CuAg5Sn2 (Pmm2): density against biaxial strain in the (010) plane

Search over biaxial strain in the (010) plane for CuAg5Sn2 (Pmm2). Goal: density = 9.363 g/cm³ within 0.010 g/cm³. Runs: PET-OMat-S, UPET 0.3.1. Runs are available only at -3, -2, -1 and 0 %.

First run at 0 % gives 9.332 g/cm³. Because stretching a crystal usually lowers its density, a value that is too low calls for a step toward −2 %. Run at −2 %: 9.434 g/cm³. A line through the last two results gives about −0.6 %. Nearest setting is −1 %, result 9.382 g/cm³. Search ends without a match. The target, 9.363 g/cm³, falls between the results for the adjacent settings −1 % and 0 %, and both miss the tolerance. −1 % comes closest with 9.382 g/cm³. A straight line between them crosses the target near −0.6 %.

The runs so far are listed below in chronological order.

```
strain (%)	density (g/cm³)
0	9.332
-2	9.434
-1	9.382
```